Target Debye temperature: 323.3 K, within 20.0 K. Candidates: 14 crystals of space group P-43m. Calculated one by one, MACE-MPA-0, MACE. Candidates and their mean atomic mass, known in advance:

```
candidate,mean atomic mass (u)
In4As3N,87.26
Al3InN4,31.47
NbAg3S4,68.09
Cd4TeSe3,101.77
Zr3Ge4Sn,85.36
V4GaNi4Si3,49.38
Zr3GeO8,39.52
B4As3P,37.37
GaB3P4,28.26
Al4As3P,45.46
Zr4H7O,32.33
Ga4As3P,66.83
Ga4SbAs3,78.18
In4As3P,89.38
```

For crystals of space group P-43m, a higher mean atomic mass mostly goes with a lower Debye temperature. That is from earlier results. We use it to pick the next candidate.

Run 1 is Al4As3P. Its Debye temperature comes out at 399.0 K.

The value is too high. With a higher mean atomic mass of 49.38 u, V4GaNi4Si3 is next and gives 437.0 K.

V4GaNi4Si3 breaks the trend. Cannot rely on mean atomic mass alone. Search goes on. Over target, so higher mean atomic mass next. Candidate Ga4As3P, mean atomic mass 66.83 u. Result: 328.6 K.

This is the one. We stop here.